Task: find, among 12 crystals that contain antimony, a crystal whose band gap is 2.82 eV (tolerance 0.06 eV). Method: r2SCAN, program: GPAW 26.7.0, one candidate per run. Before these calculations, the structures were relaxed with PBE. Known in advance for every candidate: the mean atomic mass.

```
candidate       structure  mean atomic mass (u)
Ga3In3SbAs5            Pm                    87
Li2BiSbO6            Amm2                    44
AlSbP2              P-4m2                    53
Al5Sb2P3               C2                    47
KNaNbSbO6           F-43m                    37
OsSb2                Pnnm                   145
Ga2SbAs               R3m                    84
GaBSbAs               R3m                    69
NbFeSb       half-Heusler                    90
B3SbAsP              P3m1                    43
AlGa4Sb2As3            Cm                    77
K2Sn2SbP             P3m1                    78
```

Within crystals that contain antimony, earlier results show that candidates with a higher mean atomic mass mostly have a smaller band gap. The next candidate is chosen accordingly. The first candidate is Al5Sb2P3. Its band gap comes out at 1.54 eV. Since the value is below the target, we move to a lower mean atomic mass and take KNaNbSbO6, whose mean atomic mass is 37 u. The result is 2.84 eV. This crystal meets the target 2.82 eV within the tolerance, so it is the one sought. The search ends after two runs.